The question for this entry: at which biaxial strain in the (001) plane does the density of MgZnCdO3 (Cm) reach 5.10 g/cm³, within 0.01 g/cm³? We answer it with SevenNet-l3i5 calculations in SevenNet 0.13.0. Calculations can be done at -3, -1.5, 0, +1.5 and +3 %, and at no other setting.

We start at 0 % and get 5.03 g/cm³.

The current result is too low. It helps to recall that stretching a crystal usually lowers its density. Following that, we moved to −1.5 %, with a result of 5.10 g/cm³.

That is close enough to 5.10 g/cm³ to count, so the search ends after two runs.